**Transverse strain of CrS2 (CdI2 type) as a function of strain along [1-100] under uniaxial stress**

For CrS2 (CdI2 type), we look for the strain along [1-100] under uniaxial stress that brings the transverse strain to 0.7 %, to within 0.1 %, using rev-vdW-DF2 calculations in VASP 6.6.1. For this, the options are -2.4, -1.2, +1.2 and +2.4 %, with nothing outside that list.

The first run, at -1.2 %, gives 0.3 %. The current value is too low. It is known that a crystal that is stretched in one direction usually shrinks across it, so -2.4 % is the sensible next setting. It gives 0.7 %. That is within tolerance of the target, so the search stops here after two runs.